Search for an elastic constant C11 target among crystals that contain silicon

This section searches 10 crystals that contain silicon for an elastic constant C11 of 164.89 GPa within 4.00 GPa, calculating one candidate after another with PET-OMat-S in UPET 0.3.1. The formation energy of each candidate is known from earlier calculations and is listed below.

| candidate | formation energy (eV/atom) |
|---|---|
| TiSi4GeN8 (I-4) | −0.90 |
| ZrCo2Si6 (P-3m1) | −0.43 |
| CoNi2WSi8 (P4mm) | −0.26 |
| NbNiRuSi2 (I-4m2) | −0.48 |
| PrNi2Si3 (P6/mmm) | −0.58 |
| Co2Pt2SiGe (P3m1) | −0.30 |
| HfTaSi2 (R-3m) | −0.32 |
| Nb8Ni2SiSb (P422) | −0.17 |
| NaRu3Si2 (P6/mmm) | −0.07 |
| Si5Ge5Pb2 (P3m1) | 0.20 |

In earlier results for crystals that contain silicon, the elastic constant C11 mostly falls as the formation energy rises: a higher formation energy goes with a lower elastic constant C11. The candidates are chosen accordingly. Calculation begins with CoNi2WSi8, which gives 243.49 GPa. Too high. Next: Si5Ge5Pb2, with a higher formation energy (0.20 eV/atom). Result: 102.73 GPa. From a straight line through the two latest results, the formation energy sought is about 0.00 eV/atom, so NaRu3Si2, whose formation energy of −0.07 eV/atom is nearest among those remaining, is calculated next. It gives 178.08 GPa. No untried candidate has a formation energy in the interval from −0.07 eV/atom to 0.20 eV/atom, which is where the results and the search rule put the wanted crystal. The search therefore stops here, after three runs. Of the crystals computed, NaRu3Si2 came closest, with 178.08 GPa.